Calculations with SevenNet-l3i5, performed in SevenNet, were used to establish at which strain along [0001] under uniaxial stress the transverse strain of ZrN (NiAs type) came to -0.181 % within a tolerance of 0.020 %. Runs were possible only at the following settings: -1, -0.5, +0.5 and +1 %.

At +0.5 %, the initial calculation yielded -0.125 %.

The current value was too high, and because a crystal that is stretched in one direction usually shrinks across it, the search turned to the side this implied. At +1 % the result was -0.248 %.

Between the neighbouring settings +0.5 % and +1 % the value passed the target of -0.181 %, yet both results remained outside the tolerance. Setting +0.5 % gave the closest value, -0.125 %, and a straight line through the two results reached the target near +0.73 %.